Calculations with PBEsol in VASP are used to find out at which biaxial strain in the (110) plane the volume per atom of Al4NiCu3 (P4/mmm) equals 12.81 Å³, to within 0.02 Å³. Calculations are possible at -1.5, -0.75, 0, +0.75 and +1.5 %. Settings in between these values are not covered.

A first run is made at -0.75 %. It gives 12.45 Å³. So far the value is too low. It is known that stretching a crystal usually gives it more volume, and this points to +0.75 % as the next setting. The run there returns 12.69 Å³. From the last two runs, a linear estimate puts the target at about +1.50 %. The run is made at +1.5 %, the nearest available setting, and gives 12.81 Å³. With this result inside the tolerance, the workflow stops, having used three runs in total.